To establish the biaxial strain in the (0001) plane that gives Si4SnC (P3m1) a mean nearest-neighbour distance of 2.184 Å (tolerance 0.001 Å), a series of r2SCAN calculations was performed with VASP 6.6.1. Runs are available at -1.6, -0.8, 0, +0.8 and +1.6 % and at no other settings.

An initial calculation at 0 % returned 2.189 Å. The current result was too high, and given that stretching a crystal usually moves its atoms apart, the appropriate next setting was -1.6 %. This run returned 2.180 Å. The last two results, joined by a straight line, point to about -0.89 %. A calculation at the nearest available setting, -0.8 %, gave 2.184 Å. With this value inside the tolerance, the search was concluded.